For TiO2 (C2/m), we search for the biaxial strain in the (001) plane that gives a minimum direct gap of 3.094 eV, within 0.020 eV. Each run uses LDA in VASP. The workflow accepts only -3, -1.5, 0, +1.5 and +3 % as settings, so the answer has to come from this list.

Starting at 0 %, we obtain 2.985 eV.

The result falls short, and a single run does not tell us which way to move. A run at +1.5 % gives 2.886 eV.

Fitting a straight line to the last two runs puts the target near -1.7 %. We take -1.5 %, the closest setting, which yields 3.100 eV.

With this result inside the tolerance, the search is complete.